For Cd3Br2Cl2F2 (Fmmm), I want the strain along [001] under uniaxial stress that puts the volume per atom at 30.00 Å³, within 0.01 Å³. The runs use PBE in VASP 6.6.1. Runs were possible only at -1, -0.5, 0, +0.5 and +1 %, so the answer is limited to these settings.

Starting at +1 %, I get 30.07 Å³.

So far the result is too high, and stretching a crystal usually gives it more volume. I therefore tried +0.5 % next and got 30.00 Å³.

It meets the target of 30.00 Å³ within the tolerance, so I made no further runs.